# Which of the crystals of space group Fm-3m has the wanted formation energy

The target was a formation energy of -2.927 eV/atom, within 0.100 eV/atom. The candidates were 13 crystals of space group Fm-3m. I calculated one at a time, with MS2 in VASP. Below is what earlier calculations give for the mean nearest-neighbour distance of each candidate.

| candidate | mean nearest-neighbour distance (Å) |
|---|---|
| Sr2VAlO6 | 2.05 |
| Li6MgI8 | 2.95 |
| Ba2TiSnO6 | 2.17 |
| Sr2TaAlO6 | 2.09 |
| InAg6Sn | 2.94 |
| Sr2NbAlO6 | 2.09 |
| K2NiF6 | 2.03 |
| InPd6Sn | 2.81 |
| Li6MgCl8 | 2.52 |
| InAu6Sn | 2.94 |
| InCu6Sn | 2.67 |
| Na2NiF6 | 1.97 |
| TiSnPb2O6 | 2.14 |

I chose by mean nearest-neighbour distance. In earlier results for crystals of space group Fm-3m, crystals with a larger mean nearest-neighbour distance mostly have a higher formation energy.

I started with Sr2VAlO6, which gave -3.032 eV/atom. That is too low, so I picked a crystal with a larger mean nearest-neighbour distance: Sr2TaAlO6, at 2.09 Å. It gave -3.260 eV/atom. With Sr2TaAlO6 the result moved the wrong way. So mean nearest-neighbour distance isn't the only factor. I continued from there. Because the result is too low, Ba2TiSnO6 is calculated next. Its mean nearest-neighbour distance of 2.17 Å is larger, and it yields -2.909 eV/atom. That matches -2.927 eV/atom within the tolerance. This is the one. It took three runs.